The aim was a minimum direct gap of 4.067 eV for GeC (wurtzite), with a tolerance of 0.010 eV, reached by varying the pressure. All runs were done in VASP 6.6.1 at the G0W0@PBEsol level. The crystal structures had been relaxed with PBEsol before these calculations. Runs were available for 0, 1.5, 3 and 4.5 GPa, and only for these.

The run at 0 GPa came first and yielded 3.943 eV.
Next came 1.5 GPa, which gave 4.008 eV. It was chosen because the first run, made at an extreme setting, had given a value that was too low, leaving settings on one side only.
A linear estimate from the last two runs put the target at about 2.9 GPa. The run was made at 3 GPa, the closest setting available, and gave 4.073 eV.
With this the target of 4.067 eV was met within the tolerance, and the search stopped.